Target: a minimum direct gap of 2.630 eV, within 0.100 eV, among 10 crystals of four elements. Method: r2SCAN in VASP, one candidate per run.

For each candidate, the table lists the mean nearest-neighbour distance obtained in earlier calculations.

| candidate | mean nearest-neighbour distance (Å) |
|---|---|
| Ba2SrHf3O9 (P4/mmm) | 2.24 |
| ZrHfTi2O8 (Pmm2) | 1.98 |
| Mg2Zn3TeS4 (R3m) | 2.39 |
| Mg2HgTe2S (P3m1) | 2.67 |
| MgZn4CdO6 (Cm) | 1.98 |
| KAlSiO4 (P6_3) | 1.83 |
| MgZnCd2Te4 (Pm) | 2.74 |
| AlGa2SbAs2 (Imm2) | 2.50 |
| La2Y2Al2O9 (P3m1) | 2.14 |
| ScAlIn2N4 (R-3m) | 2.21 |

Among crystals of four elements, a larger mean nearest-neighbour distance has mostly gone together with a smaller minimum direct gap in earlier results. The search uses this as a guide. The first candidate is KAlSiO4, with a minimum direct gap of 5.302 eV. The result lies above the target, which points to a larger mean nearest-neighbour distance. The next candidate is Mg2Zn3TeS4, with 2.39 Å, and it gives 0.695 eV. A linear estimate from the last two results places the target near a mean nearest-neighbour distance of 2.15 Å. The closest remaining candidate is La2Y2Al2O9, with 2.14 Å, which yields 2.649 eV. The deviation is within the tolerance. The crystal sought has therefore been found after three runs.